Selecting from crystals of space group Pc that contain oxygen by density

The question is which of 11 crystals of space group Pc that contain oxygen reaches a density of 2.5 g/cm³, with a tolerance of 0.2 g/cm³. Candidates are calculated individually with PBE in Quantum ESPRESSO 7.5.

The following table gives the known mean atomic mass of each candidate.

| candidate | mean atomic mass (u) |
|---|---|
| LuTaO4 | 70.0 |
| ZrTiO4 | 33.8 |
| Na2MgSiO4 | 20.3 |
| ZrNbO4 | 41.4 |
| SiGeO4 | 27.5 |
| ZrHfO4 | 55.6 |
| Na2ZnSiO4 | 25.4 |
| TiVO4 | 27.1 |
| HfTiO4 | 48.4 |
| TaAlO4 | 45.3 |
| NaLiAl2O4 | 18.5 |

Earlier results for crystals of space group Pc that contain oxygen show that those with a higher mean atomic mass mostly have a higher density. This guides the choice of the next candidate. The first calculation, for ZrNbO4, yields a density of 6.0 g/cm³. Above target. Next is NaLiAl2O4, chosen for its lower mean atomic mass (18.5 u), with the result 2.6 g/cm³. With this result the target of 2.5 g/cm³ is met, and the search stops after two runs.